To find a net spin moment per atom of 1.99 μB within 0.06 μB among 10 crystals of space group P-6m2 that contain cobalt, the candidates are calculated one by one with r2SCAN in the unnamed code. The geometries had been optimized with PBEsol prior to the calculations reported here.

For each candidate, the density of states near the Fermi level is known from earlier calculations and is given below.

| candidate | DOS within 0.2 eV of the Fermi level (states/eV per atom) |
|---|---|
| FeCo3 | 0.890 |
| Co2Pd2SiGe | 0.367 |
| Mn2CoRhGe2 | 0.527 |
| CoCu2Ag | 0.524 |
| Y2AlCoO6 | 0.314 |
| Y2CoNiO6 | 0.576 |
| Y2CrCoO6 | 0.530 |
| FeCo2 | 0.991 |
| Mn2CoIrGe2 | 0.513 |
| FeCo5 | 0.820 |

For crystals of space group P-6m2 that contain cobalt, earlier results indicate that the density of states near the Fermi level and the net spin moment per atom mostly rise together: a higher density of states near the Fermi level tends to accompany a larger net spin moment per atom. The choice of candidates follows this. The search starts with CoCu2Ag, whose net spin moment per atom comes out as 0.46 μB. Because the result is too low, FeCo3 is calculated next. Its density of states near the Fermi level of 0.890 states/eV per atom is higher, and it yields 1.96 μB. With this result the search for a crystal matching 1.99 μB is complete.